## Finding the shear strain between [001] and [110] that gives ZnTe (zinc blende) a chosen band gap

Let's find the shear strain between [001] and [110] at which the band gap of ZnTe (zinc blende) hits 0.92 eV, within 0.01 eV. We use FLEUR MaX-R8.1 with LDA (VWN) for each run. The geometry of each crystal comes from an earlier relaxation with r2SCAN. Keep in mind that runs are possible only at 0, +2.25, +4.5 and +6.75 %, and at no other setting.

The first run is at 0 %, and it gives 0.99 eV.

Since the first run sat at one end of the range and its value was already too high, there is only one direction left to go. So we move to +2.25 %, which gives 0.92 eV. That is within the tolerance of the target, so the search ends here.